The task was to identify which of 15 crystals that contain molybdenum has a transverse speed of sound of 4.5 km/s within 0.1 km/s. The transverse speed of sound was computed successively for individual candidates with PET-MAD-S 1.6 in UPET. The candidates and their previously known mean atomic mass are as follows.

```
candidate          mean atomic mass (u)
MoTeS (F-43m)                      85.2
WMo2N3 (Cm)                        69.6
TiNb2MoN4 (P-6m2)                  48.2
WMoSi2Ge2 (P4mm)                   80.2
WMoB4 (P-3m1)                      53.8
NbMo3 (R-3m)                       95.2
NbMo2 (P-3m1)                      94.9
W3Mo2N5 (P-6m2)                    81.3
HfMoSi (P3m1)                     100.8
Mo2SiC (R-3m)                      58.0
TaWMoSi6 (Fmm2)                    69.9
Nb7Mo (Pm-3)                       93.3
WMoC (R3m)                         97.3
Nb2WMo (Cmm2)                     116.4
AlAgMo2O8 (P2/c)                   37.9
```

Among crystals that contain molybdenum, a higher mean atomic mass has mostly been found together with a lower transverse speed of sound in earlier results, and the selection of candidates was guided accordingly.

1. The first candidate, NbMo3, gives a transverse speed of sound of 2.9 km/s.
2. To raise the result, we selected a crystal with a lower mean atomic mass: WMoB4, at 53.8 u. Its calculation yields 4.5 km/s.

This agrees with the target of 4.5 km/s within the tolerance, so this crystal is the one sought, identified after two runs.